### Which share of Ge replaced by Ga gives TiWGe2 (Pmm2) the wanted lattice parameter a

The goal is to find the share of Ge replaced by Ga at which the lattice parameter a of TiWGe2 (Pmm2) comes to 2.9662 Å, give or take 0.0060 Å. The tool for this is PET-OMAD-S, run in UPET 0.3.1. Runs were possible at a fixed set of values, namely 0, 6.25, 12.5 and 25 %.

The first run, at 0 %, gives 3.0928 Å. The first run sat at one end of the range of settings, and its result came out too high. That leaves settings on one side only. The next run, at 6.25 %, gives 3.0747 Å. The step helped, but it fell short. We go further, to 25 %. There the value is 2.9681 Å. This meets the target closely enough, and the search ends.

The runs are gathered in the table that follows. Their order matches the order in which they were made.

| share replaced (%) | a (Å) |
|---|---|
| 0 | 3.0928 |
| 6.25 | 3.0747 |
| 25 | 2.9681 |